### Searching crystals of space group R3m for a target density

The search is for a crystal among 13 crystals of space group R3m whose density is 6.198 g/cm³, within 0.080 g/cm³. Candidates are calculated one at a time with RPBE in SIESTA.

The search can draw on the mean atomic mass of each candidate, already known and given in the table below.

```
candidate     mean atomic mass (u)
ZnHgTeSe                     118.1
CdPbTeSe                     131.5
ZnBe3Te3S                     63.4
Mg2Zn3Cd2O7                   41.5
Ga6InSb7                      99.0
AlInAs2                       72.9
Al5As3P2                      42.2
MgZn3SnO6                     39.6
MgHfZn3O6                     45.0
GeSiC2                        31.2
Mg2Zn3Cd2Se7                  73.0
MgHgTeSe                     107.9
Cd2TeS                        96.1
```

Since earlier results for crystals of space group R3m mostly pair a higher mean atomic mass with a higher density, the candidates are chosen accordingly.

First, GeSiC2 is calculated. Its density comes out as 4.260 g/cm³. The result is too low. The next candidate therefore has a higher mean atomic mass: Cd2TeS, at 96.1 u, which gives 4.924 g/cm³. Since the value is too low, ZnHgTeSe is chosen next for its higher mean atomic mass of 118.1 u. It yields 6.158 g/cm³. This crystal meets the target, and the search ends after three runs.